For Zn2CdHgS4 (P3m1), we seek the share of Zn replaced by Be giving a band gap of 0.841 eV, with a tolerance of 0.002 eV, from PBE calculations carried out in GPAW. Calculations are available only at 0, 33.3, 50, 83.3 and 100 %.

The first run, at 100 %, gives 0.870 eV.

At the extreme setting the first result was too high, which leaves settings on one side only. The next run, at 50 %, gave 0.841 eV.

This value falls within the tolerance, and no further runs are needed.